Sought: a crystal among 14 crystals of two elements with an effective electron mass of 0.175 mₑ, to within 0.020 mₑ. Calculations use LDA (VWN) in FLEUR, one candidate after another. Before these calculations, all structures had been relaxed with r2SCAN+D3(BJ). From earlier calculations, the minimum direct gap of every candidate is already known.

| candidate | structure | minimum direct gap (eV) |
|---|---|---|
| PdO2 | CdI2 type | 1.4 |
| BaO | P4/nmm | 3.5 |
| Bi2Te3 | R-3m | 0.3 |
| PbO | P4/nmm | 2.2 |
| HgI2 | P4_2/nmc | 1.0 |
| As2Se3 | Pnma | 0.7 |
| CdI2 | P4_2/nmc | 1.9 |
| HgI | I4/mmm | 1.8 |
| HgCl | I4/mmm | 2.9 |
| ZrS2 | CdI2 type | 1.4 |
| GaSe | C2/m | 1.3 |
| MgI2 | CdI2 type | 3.5 |
| As2S3 | Pnma | 1.1 |
| HfSe2 | CdI2 type | 1.3 |

Earlier results for crystals of two elements link minimum direct gap and effective electron mass: where the minimum direct gap is larger, the effective electron mass is mostly larger. This rule guides the search. The first candidate is CdI2, and its effective electron mass comes out as 0.223 mₑ. That is too high, so a crystal with a smaller minimum direct gap comes next: HgI, with 1.8 eV. It gives 0.187 mₑ. Its result matches the target of 0.175 mₑ within the tolerance, and the search stops after two runs.